**AlCu (P2_1/m): the biaxial strain in the (010) plane required for a prescribed mean nearest-neighbour distance**

We sought the biaxial strain in the (010) plane at which the mean nearest-neighbour distance of AlCu (P2_1/m) reaches 2.500 Å, within 0.002 Å, using PET-MAD-S 1.6 calculations in UPET. Runs can be carried out only at -2, -1, 0, +1 and +2 %, with no intermediate settings.

We began at 0 %, which yields 2.512 Å. With the current value too high, the choice of the next setting follows from the fact that stretching a crystal usually moves its atoms apart. Accordingly, -1 % is calculated next and yields 2.499 Å.

This value is within the tolerance, so the search ends after two runs. Interpolation between the runs places the setting for exactly 2.500 Å at roughly -0.92 %.